For GaAlAs2 (P-4m2), the strain along [100] under uniaxial stress is sought that brings the volume per atom to 21.814 Å³, within 0.030 Å³, using LDA calculations in the unnamed code. Calculations are available only at -3, -1.5, 0, +1.5 and +3 %.

At 0 %, the first run yields 22.154 Å³. It is known that stretching a crystal usually gives it more volume. The value so far is too high, so the search continues with -3 %, which yields 21.805 Å³. The value falls within the tolerance, and no further runs are needed. Interpolating between the runs places exactly 21.814 Å³ at about -2.92 %.